This memo sets out a search for the pressure giving ScInCdO4 (R3m) a minimum direct gap of 1.66 eV within 0.01 eV, using SCAN calculations in VASP 6.6.1. The crystal structures were relaxed beforehand with PBE. For this study, calculations are possible at 0, 3, 6 and 12 GPa and at no other setting.

Starting at 0 GPa, the value obtained is 1.54 eV.

The first result, taken at the end of the range, falls short of the target. That leaves settings on one side only, and 3 GPa is tried next, giving 1.60 eV.

A straight line through the last two runs reaches the target at about 6.0 GPa. The nearest available setting is 6 GPa, which gives 1.66 eV.

That is close enough to the target, and the search stops at this point.